### The effective electron mass of Ti2ZnGeO6 (R3) as a function of biaxial strain in the (0001) plane

Calculations with r2SCAN, run in VASP, were set up to find the biaxial strain in the (0001) plane at which the effective electron mass of Ti2ZnGeO6 (R3) reached 1.68 mₑ, give or take 0.02 mₑ. Only a fixed set of settings was available for the simulations: -3, -2, -1 and 0 %.

Starting at -2 %, the calculation returned 1.77 mₑ.

Too high, and with only one point the direction was unknown. A second run at -3 % gave 1.68 mₑ. This result fell within the tolerance, so no further runs were needed. In all, the search took two runs.